We look for a crystal among 10 bismuth-doped crystals with a change in volume per atom of 6.5 %, to within 0.2 %. Each run covers one candidate, with r2SCAN in VASP 6.6.1.

For each candidate, the distance to the site's neighbours from earlier calculations is listed below.

| candidate | crystal structure | defect | mean distance to neighbours (Å) |
|---|---|---|---|
| NaSnP | P6_3mc | Bi-doped, cell of 24 atoms | 2.676 |
| Si3N4 | I-43d | Bi-doped, cell of 28 atoms | 2.165 |
| Hf3N4 | I-43d | Bi-doped, cell of 28 atoms | 2.445 |
| La2SnS5 | Pbam | Bi-doped, cell of 32 atoms | 2.766 |
| HfSn3O8 | Cmmm | Bi-doped, cell of 24 atoms | 2.210 |
| HfTi5N6 | C2/m | Bi-doped, cell of 36 atoms | 2.318 |
| SiGe | wurtzite | Bi-doped, cell of 36 atoms | 2.650 |
| InTe | rock salt | Bi-doped, cell of 32 atoms | 3.160 |
| VO2 | Pnma | Bi-doped, cell of 24 atoms | 2.338 |
| Na3Sb | P6_3/mmc | Bi-doped, cell of 24 atoms | 3.330 |

Earlier results show that for bismuth-doped crystals the distance to the site's neighbours and the change in volume per atom mostly move in opposite directions: a larger distance to the site's neighbours, a smaller change in volume per atom. The choice follows this rule. Starting with Bi-doped La2SnS5, we obtain a change in volume per atom of 1.1 %. This is too low, so next is a crystal with a smaller distance to the site's neighbours: Bi-doped Si3N4, with 2.165 Å. It gives 6.4 %. This crystal is therefore the one looked for. Search complete after two runs.